### Dependence of the density of Y (hcp) on biaxial strain in the (0001) plane

For Y (hcp), we seek the biaxial strain in the (0001) plane giving a density of 4.555 g/cm³, with a tolerance of 0.010 g/cm³, from PBE calculations carried out in Quantum ESPRESSO 7.5. Calculations are available only at -1.2, 0, +1.2 and +2.4 %.

The first run, at 0 %, gives 4.483 g/cm³.
It is known that stretching a crystal usually lowers its density. As the result was too low, the search moved to -1.2 % and obtained 4.561 g/cm³.
The target of 4.555 g/cm³ is thus met within the tolerance, and the search stops here.
By interpolating between the runs, we estimate that exactly 4.555 g/cm³ corresponds to about -1.11 %.